# Finding the isotropic strain that gives Cs2AgBiBr6 (Fm-3m) a chosen width of the top valence band

Using PBEsol in the unnamed code, I searched for the isotropic strain at which Cs2AgBiBr6 (Fm-3m) has a width of the top valence band of 1.11 eV, with a tolerance of 0.01 eV. For this part of the report, the only settings that could be modelled were 0, +0.75, +1.5, +2.25 and +3 %.

The search began with a run at 0 %, giving 1.27 eV.

The first run used the setting at one end of the available range, and the value it gave was too high. This meant that only the settings on one side of it were left to try, so the next run used +0.75 %, which gave 1.20 eV.

The last two runs, joined by a straight line, point to about +1.71 %. At +1.5 %, the closest setting to that, the value is 1.13 eV.

Since the last step did not go far enough, the next run was at +3 %, further on. The result is 1.01 eV.

With the target between the results for +1.5 % and +3 %, a run at +2.25 % was the obvious next step. It gives 1.07 eV.

None of the available settings met the tolerance. The target, 1.11 eV, lies between the results for +1.5 % and +2.25 %, two neighbouring settings, and +1.5 % comes closest with 1.13 eV. Drawing a straight line between the two results gives an estimate of about +1.75 % for the target.